The band gap of crystals that contain magnesium: a search for a target value

Out of 16 crystals that contain magnesium, we look for a crystal whose band gap comes to 1.8 eV, allowing 0.2 eV. Its band gap is computed candidate by candidate with HSE03 in the unnamed code. Before these calculations, the crystal structures had been relaxed with a different method, namely PBEsol. For each candidate, the mean atomic mass is known in advance, as shown in the following table.

<table>
<tr><th>candidate</th><th>mean atomic mass (u)</th></tr>
<tr><td>MgZnGeO3 (P3m1)</td><td>35.1</td></tr>
<tr><td>Mg3ZnO4 (Cmmm)</td><td>25.3</td></tr>
<tr><td>MgCd7O8 (P3m1)</td><td>58.7</td></tr>
<tr><td>Mg7ZnSe8 (Cmmm)</td><td>54.2</td></tr>
<tr><td>MgCuO2 (R-3m)</td><td>30.0</td></tr>
<tr><td>Mg7ZnS8 (Cmmm)</td><td>30.7</td></tr>
<tr><td>Mg5Sn2O7 (C2/m)</td><td>33.6</td></tr>
<tr><td>Mg3Zn2HgO6 (P3m1)</td><td>41.7</td></tr>
<tr><td>MgCdO2 (R-3m)</td><td>42.2</td></tr>
<tr><td>Mg3ZnO4 (Pm-3m)</td><td>25.3</td></tr>
<tr><td>Mg4TeSe2S (P3m1)</td><td>51.9</td></tr>
<tr><td>MgZnCdO3 (Cm)</td><td>41.7</td></tr>
<tr><td>MgSiN2 (Pna2_1)</td><td>20.1</td></tr>
<tr><td>MgMnC2O6 (R-3)</td><td>19.9</td></tr>
<tr><td>CaMgZnO3 (P3m1)</td><td>29.6</td></tr>
<tr><td>Mg2SiGeO6 (R3)</td><td>24.5</td></tr>
</table>

Earlier results for crystals that contain magnesium show that those with a higher mean atomic mass mostly have a smaller band gap. This trend guides the choice of which candidate to try next.

The search begins with MgZnCdO3, which yields 2.2 eV. That result is too high, so a crystal with a higher mean atomic mass comes next: MgCdO2, whose mean atomic mass is 42.2 u. It gives 2.7 eV. The calculation for MgCdO2 goes against the rule of thumb, since the result moved away from the target. Other factors besides the mean atomic mass matter, but we continue the search. Because the last value is too high, the next candidate should have a higher mean atomic mass. Mg4TeSe2S, at 51.9 u, is chosen and yields 2.3 eV. Being above the target, the result points toward a higher mean atomic mass, so we calculate Mg7ZnSe8 (54.2 u) and find 1.7 eV. This is within the tolerance around the target of 1.8 eV, so the crystal sought has been found.